The task is to pick, from 10 crystals of space group Pmn2_1, the one whose bulk modulus is 116.96 GPa within 5.00 GPa. We work through the candidates one by one, using PET-MAD-S 1.6+D3(BJ) in UPET.

From earlier calculations, we already know the volume per atom of each candidate. They are listed here.

| candidate | volume per atom (Å³) |
|---|---|
| LiAgH2 | 10.359 |
| MoTeSe | 23.953 |
| In4Se3S | 28.647 |
| Sb2TeSI2 | 32.924 |
| Ga3In3Sb2As2P2 | 26.131 |
| In2TeS | 27.766 |
| Sb2SeSI2 | 31.015 |
| RuAsP | 15.485 |
| WMoSe3S | 20.081 |
| ZrTiPt2Si2 | 15.360 |

Among crystals of space group Pmn2_1, earlier results show that the bulk modulus is mostly lower when the volume per atom is larger. This guides our choice of candidate.

The first candidate is ZrTiPt2Si2, and its bulk modulus comes out as 179.52 GPa. Too high. The next candidate should have a larger volume per atom, so we take MoTeSe, at 23.953 Å³, and get 33.90 GPa. A linear estimate from the last two results suggests a volume per atom of about 19.052 Å³. Among the crystals still left, WMoSe3S is nearest, at 20.081 Å³. Its result is 42.72 GPa. To bring the value up toward the target, we try RuAsP, with a smaller volume per atom of 15.485 Å³. The result is 151.66 GPa. The search is now finished, and it has not found the crystal we were after. From the rule behind the search and the values computed so far, the volume per atom should fall between 15.485 Å³ and 20.081 Å³. Checking the remaining candidates shows that none of them is in this range. The nearest result came from RuAsP, at 151.66 GPa.